Which of 17 crystals of four elements has a density of 11.559 g/cm³, within 0.200 g/cm³? To answer this, the density was calculated one candidate at a time using LDA in VASP. The table below lists the known mean atomic mass of all the candidates.

```
candidate	structure	mean atomic mass (u)
Ga4B2Sb3P3	P1	63.2
Zr2HfTiO8	P1	44.7
TaNbCrC3	I4mm	60.3
Ta2V2SiC3	R3m	66.0
NdFeAsO	P4/nmm	72.8
Hf2Ti4CN	P-3m1	71.8
KHf2BiO6	Fm-3m	70.1
TiIn2CoO6	P-6m2	43.2
InAuPdSb	F-43m	135.0
TiMoCN	P3m1	42.5
SrMg2InGe	I4mm	64.7
ZrTiSiGe	Pmm2	60.0
Mn6ZnGeC2	P4/mmm	49.2
TiV2RuO8	Imm2	31.6
BaSrTi2O6	P4mm	41.7
LaYSi2O7	C2	36.0
MgZnCd4S6	Pm	61.0
```

Among crystals of four elements, previous results suggest that when the mean atomic mass is higher, the density is mostly higher too, so this relation was used to select candidates.

1. I started with BaSrTi2O6, and its density comes out as 5.811 g/cm³.
2. Since the result is too low, I chose a crystal with a higher mean atomic mass next, namely InAuPdSb (135.0 u), and it gives 11.619 g/cm³.

InAuPdSb meets the target with 11.619 g/cm³, so the search ends after two runs.